Finding the strain along [001] under uniaxial stress that gives Al (fcc) a target transverse strain

The task is to find the strain along [001] under uniaxial stress that gives Al (fcc) a transverse strain of -0.3 %, to within 0.1 %. The runs use PET-OMAD-S in UPET 0.3.1. Calculations are available only at the following settings: -2, -1, +1 and +2 %.

The search begins at -1 %, with a result of 0.3 %.
So far the result is too high. It is known that a crystal that is stretched in one direction usually shrinks across it. The search therefore continues with +1 % and obtains -0.3 %.
Here the result meets the tolerance, and the search ends.